Which strain along [110] under uniaxial stress gives ZrAg (P4/nmm) a mean nearest-neighbour distance of 2.8632 Å, within 0.0007 Å? Runs with PBEsol in the unnamed plane-wave code settle it. Only 0, +1.2, +2.4 and +3.6 % are available as settings for the runs.

A first calculation at 0 % yields 2.8780 Å.

The first run used an end setting of the range and its result was too high, so only settings on one side remain. The next is +1.2 %, which gives 2.8727 Å.

A linear estimate based on the last two runs gives about +3.4 %. The closest setting available is +3.6 %, with 2.8633 Å.

That meets the target 2.8632 Å within the tolerance. Search complete after three runs.

Table of the runs described above, in the order made:

```
strain (%)  mean nearest-neighbour distance (Å)
0                                        2.8780
1.2                                      2.8727
3.6                                      2.8633
```